The task was to find the biaxial strain in the (001) plane at which the band gap of ZrHf2TiO8 (P-42m) reached 3.291 eV, within 0.002 eV. This was answered with calculations using PBE in GPAW. Runs could be carried out only at -4.5, -3, -1.5 and 0 %.

A first run was made at 0 %. It gave 3.373 eV. The opening run sat at one end of the range of settings, and its result was too high. That left settings on one side only, and the run at -3 % that followed gave 3.290 eV. This was within the tolerance, and the search ended there. Interpolation between the runs placed the exact value of 3.291 eV at about -2.96 %.